**A crystal of the required volume per atom among crystals of space group P4/mmm that contain oxygen**

The exercise asked which of 8 crystals of space group P4/mmm that contain oxygen had a volume per atom of 12.74 Å³, within 0.08 Å³. The volume per atom was calculated with LDA in VASP, one candidate at a time. The mean atomic mass of each candidate was already known and was listed in the table below.

| candidate | mean atomic mass (u) |
|---|---|
| ScPb2BiO6 | 76.4 |
| Ba2HfNbO6 | 64.2 |
| Cr2MoO9 | 28.7 |
| ZrHf2Ge3O9 | 54.0 |
| La2ScAlO6 | 44.6 |
| HfNbPb2O6 | 78.2 |
| Sr2MnCoO6 | 38.5 |
| BaCaTi2O6 | 36.9 |

For crystals of space group P4/mmm that contain oxygen, earlier results indicated that a higher mean atomic mass mostly went with a larger volume per atom. We used this to choose among the candidates. For the first candidate, Ba2HfNbO6, the calculation gave 13.67 Å³. The last value exceeded the target, so La2ScAlO6, with its lower mean atomic mass of 44.6 u, was calculated next, giving 11.64 Å³. Treating the last two results as lying on a straight line suggested a mean atomic mass of about 55.2 u, so ZrHf2Ge3O9, with 54.0 u, was calculated next, yielding 13.18 Å³. The search was closed after three runs. Based on what had been computed and on the rule that steered the choice of candidates, a mean atomic mass between 44.6 u and 54.0 u was expected for the wanted crystal. No untried candidate fell between those bounds. The result nearest to the goal was 13.18 Å³, obtained for ZrHf2Ge3O9.